Which of 12 crystals of three elements has a minimum direct gap of 1.465 eV, within 0.200 eV? To answer this, HSE06 calculations in VASP were run for one candidate at a time. All structures were taken from prior relaxations with r2SCAN.

For all candidates, the mean atomic mass was known beforehand:

| candidate | mean atomic mass (u) |
|---|---|
| Ba3SbN (P6_3/mmc) | 110 |
| ScTaO4 (P2_1/c) | 48 |
| Sc4InN5 (I4/m) | 36 |
| Y5GaN6 (P-6m2) | 50 |
| SrIn2As2 (P6_3/mmc) | 93 |
| CuPN2 (I-42d) | 31 |
| Ca3Ta2O8 (R-3m) | 47 |
| Al5GaSb6 (P-4m2) | 78 |
| RbIO3 (R3m) | 52 |
| AlIn4As5 (I-4m2) | 86 |
| ScTaO4 (I4_1md) | 48 |
| HfTiO4 (I-4m2) | 48 |

The search drew on earlier results for crystals of three elements, in which a higher mean atomic mass mostly coincided with a smaller minimum direct gap.

For SrIn2As2, the first candidate, the result was 0.167 eV. Too low. A lower mean atomic mass was sought, and Al5GaSb6, at 78 u, gave 1.610 eV. This was the crystal sought, and the search for 1.465 eV ended after two runs.